Among 8 crystals of four elements, we look for a minimum direct gap of 2.747 eV within 0.080 eV. Candidates are run one after another, with mBJ in VASP. The structures were relaxed beforehand with rev-vdW-DF2. Each candidate's mean atomic mass is given here:

```
candidate   structure  mean atomic mass (u)
TaSn2BiO6        Pmm2                  72.3
TaPb2BiO6        Pmm2                  90.0
Sr2TaBiO6        Pmm2                  66.1
Ge2Sn2Se3S         Pm                  81.5
ZrHfPtSe6          R3                 104.3
WMoTe3S          P3m1                 115.8
HfPbCO           P3m1                 103.4
ZrPtSnSe6          R3                  97.6
```

Earlier results for crystals of four elements show that a higher mean atomic mass mostly goes with a smaller minimum direct gap. This guides the choice. For ZrHfPtSe6, the first candidate, the minimum direct gap is 1.268 eV. This is too low, so we pick a crystal with a lower mean atomic mass: Ge2Sn2Se3S, at 81.5 u. It gives 1.213 eV. Against the rule of thumb, Ge2Sn2Se3S moves away from the target. The mean atomic mass is not all that matters. Since the result is too low, the next candidate has a lower mean atomic mass: Sr2TaBiO6, at 66.1 u, giving 3.170 eV. From the last two results, a straight line gives about 69.4 u for the mean atomic mass. We take TaSn2BiO6 (72.3 u) and get 2.701 eV. The result meets the target of 2.747 eV, so this is our crystal.